This search looks for the strain along [001] under uniaxial stress at which the minimum direct gap of GaInTl2Se4 (I-42m) comes to 0.71 eV, within 0.01 eV. Each run uses PBEsol in GPAW 26.7.0. The structures used here were relaxed with PBE before these calculations were made. Only the values 0, +1.5, +3 and +4.5 % can be sampled in the calculations.

The search begins at 0 %, which gives 0.56 eV. Run one used the outermost setting, and the value came out too low. The remaining settings are all on one side. The search moved to +1.5 %. This run gave 0.61 eV. From a straight line through the last two points, the target lies at about +4.5 %. The run at +4.5 % gives 0.72 eV. The value is within the tolerance. No further runs are needed. The search took three runs.